We want the biaxial strain in the (0001) plane at which Bi3SbTe6 (R3m) has a density of 7.833 g/cm³, give or take 0.010 g/cm³. To find it we run LDA calculations with CP2K 2026.2. Now, runs can be done at -3, -2, -1 and 0 %, but not at any other setting.

The first run is at 0 %, and it comes out at 7.692 g/cm³.

What we have so far is too low. Physics helps here: stretching a crystal usually lowers its density. Following that, the next setting is −2 %, and it gives 7.831 g/cm³. That is close enough, and with two runs made the search is finished.